### Strain along [100] under uniaxial stress as a handle on the uniaxial stress of TaWO4 (P-42_1m)

Here's a search for the strain along [100] under uniaxial stress at which TaWO4 (P-42_1m) has a uniaxial stress of -2.38 GPa (tolerance 0.50 GPa). All runs are PBEsol, done in VASP 6.6.1. Keep in mind that runs are only possible at -3, -1.5, +1.5 and +3 %, so the answer has to be one of those settings.

I started at +1.5 % and got 2.63 GPa. As the value is too high and more stretching needs more tensile stress, the search shifts to -3 %. That run gave -4.39 GPa. Going by a straight line through the previous two points, the target should be near -1.7 %. At -1.5 %, the nearest setting on offer, the result is -2.36 GPa. That sits within the tolerance of the target, so no further runs are needed. Total: three runs.